Target electronic permittivity in crystals that contain hydrogen

Which of 8 crystals that contain hydrogen has an electronic permittivity of 5.946, within 0.100? The electronic permittivity is calculated with PBEsol in VASP 6.6.1, one candidate at a time.

The candidates and their band gaps, as obtained in earlier calculations, are as follows.

```
candidate  structure  band gap (eV)
Mg3AsH3        Pm-3m           1.86
SrH2            Pnma           2.86
CsRb3H4        Pm-3m           2.24
CaH2            Pnma           2.80
Ca2OsH6        Fm-3m           2.62
KB3H3          Fm-3m           4.88
MgH2            Pnma           1.72
AgH         wurtzite           0.76
```

Among crystals that contain hydrogen, a larger band gap has mostly gone with a lower electronic permittivity in earlier results, and the search uses this as a guide.

The first candidate is CaH2, with an electronic permittivity of 4.683. That is too low, so a crystal with a smaller band gap comes next: CsRb3H4, with a band gap of 2.24 eV. It gives 3.045. Against expectation, CsRb3H4 moves the result away from the target. The band gap is therefore not the only factor, and further candidates follow. To bring the value up, AgH is chosen for its smaller band gap of 0.76 eV. It yields 10.767. A linear estimate from the last two results points to a band gap near 1.68 eV. The closest remaining candidate is MgH2, at 1.72 eV, with 5.919. This value matches the target of 5.946 within the tolerance, so the search ends with this crystal.